Calculations with PET-OMat-S in UPET 0.3.1 search 12 crystals that contain titanium for a bulk modulus of 214.91 GPa, within 5.00 GPa. One candidate is calculated at a time.

The table lists the candidates with their volume per atom. The values come from earlier calculations.

```
candidate           volume per atom (Å³)
TiTaO4 (Pmn2_1)                    11.48
Hf2TiTaSi4 (Pmmm)                  16.52
Ti2Ta2VN5 (I4mm)                   10.03
Ti3Co3SiGe2 (P-6)                  13.52
ZrHfTi2N4 (Cmmm)                   10.90
TiWSi2Ge2 (F222)                   14.72
Ti3V3Si2Ge (P-62m)                 14.80
HfTiVN3 (I4mm)                     10.24
TiTa2Nb2N5 (R-3m)                  10.69
TiSi3C4 (P-4m2)                    11.19
TiTaSi4 (F222)                     14.45
TiAgRu2 (I-4m2)                    14.98
```

Earlier results for crystals that contain titanium suggest a rule. A larger volume per atom mostly comes with a lower bulk modulus. Candidates were chosen with this in mind.

The first candidate is TiTaSi4. Its bulk modulus is 160.16 GPa. The result is below the target. So the next candidate has a smaller volume per atom: TiTaO4 (Pmn2_1), at 11.48 Å³. It gives 182.75 GPa. The result is too low. The next crystal, Ti2Ta2VN5, has a smaller volume per atom of 10.03 Å³. It yields 286.08 GPa. By a linear estimate, the target lies at a volume per atom of about 11.03 Å³. The nearest candidate left is ZrHfTi2N4 (10.90 Å³). It gives 260.67 GPa. The result is above the target. So the next candidate has a larger volume per atom: TiSi3C4, at 11.19 Å³. It gives 188.81 GPa. Of the values computed in five runs, the one for TiSi3C4 (188.81 GPa) came closest. By those results and the search rule, the wanted crystal should have a volume per atom between 10.90 Å³ and 11.19 Å³. No untried candidate falls there, so the search ends without a result.